Tuning the density of AlGa5As4P2 (R3) through the pressure

The density of AlGa5As4P2 (R3) should come to 4.48 g/cm³, within 0.03 g/cm³. The question is which pressure achieves this, and GFN1-xTB calculations in tblite settle it. The calculations could be run only at 0, 2, 4 and 6 GPa.

The first run, at 0 GPa, gives 4.42 g/cm³. A known effect guides the next step: pressure raises the density. The value so far is too low. So the search moves to 4 GPa. That run gives 4.68 g/cm³. The target is caught between 0 GPa and 4 GPa. So we run at 2 GPa, inside that range. It yields 4.56 g/cm³. Here the search comes up empty. The target of 4.48 g/cm³ falls between the results of the neighbouring settings 0 GPa and 2 GPa. Neither one is close enough. 0 GPa comes nearest, with 4.42 g/cm³. Interpolating in a straight line suggests the target would be reached at about 0.9 GPa.

For reference, the following table collects each run from the text in its original order.

```
pressure (GPa)  density (g/cm³)
0                          4.42
4                          4.68
2                          4.56
```